### Finding the share of Zr replaced by Nb that gives ZrN (rock salt) the wanted density

At what share of Zr replaced by Nb does ZrN (rock salt) reach a density of 8.2 g/cm³, within 0.1 g/cm³? To find out, I run calculations with HSE06 in the unnamed plane-wave code. Runs are possible only at the following settings: 0, 25, 50, 75 and 100 %.

The run at 25 % comes out at 7.6 g/cm³. That is too low. With one run it is not yet clear which way to go, so a second run is made at 50 %. It gives 7.9 g/cm³. A linear estimate from the last two points puts the target near 75 %. I run at 75 %, the closest setting, and get 8.2 g/cm³. This lies within the tolerance of the target, so the search ends here.